## Crystals that contain selenium: selection by band gap

This section searches 14 crystals that contain selenium for a crystal with a band gap of 1.593 eV, allowing a deviation of 0.090 eV. Calculations with PBE0 in the unnamed code are carried out for one candidate after another. The crystal structures were relaxed beforehand with a different method, PBEsol. The table lists each candidate together with its mean atomic mass, which is already known.

```
candidate    structure  mean atomic mass (u)
MgZnSe2            R3m                  61.9
Cu2Se            Pn-3m                  68.7
CeYAg2Se4         C2/m                  95.1
Cd6TeSe5          P3m1                  99.7
WSe3            P4/ncc                 105.2
V2AlGaSe8           C2                  69.2
Mg2SeS           P-4m2                  39.9
MnCdSe2             Cm                  81.3
Mg2SeS            R-3m                  39.9
In4SeS3             Pm                  79.3
VAlSe4             I-4                  65.6
VGaSe4             I-4                  72.8
Zn3SeS2             Cm                  56.5
Zn3Hg3Se2S4         P1                  90.3
```

The choice is guided by earlier results for crystals that contain selenium, in which a higher mean atomic mass was mostly accompanied by a smaller band gap.

Starting with CeYAg2Se4, the search obtains a band gap of 3.005 eV.

Because the last result is too high, the search moves to a crystal with a higher mean atomic mass, namely WSe3 (105.2 u). The result is 1.389 eV.

A straight line through the last two results places the target at a mean atomic mass of about 103.9 u. Of the remaining candidates, Cd6TeSe5 comes nearest, with 99.7 u, and it gives 1.551 eV.

This is close enough to the target of 1.593 eV, and the search among the crystals ends here.